At which thickness of a film with (111) faces does the electron affinity of K2PdCl6 (Fm-3m) reach 5.54 eV, within 0.01 eV? Calculations with PBE in GPAW answer this. Calculations can be done at 5.7, 11.5, 17.2 and 23 Å and at no other setting.

The first run, at 5.7 Å, gives 5.39 eV.

A value that is too low at the outermost setting leaves a single direction open. The search therefore continues with 11.5 Å and obtains 5.54 eV.

The result lies close enough to 5.54 eV, so the search stops after two runs.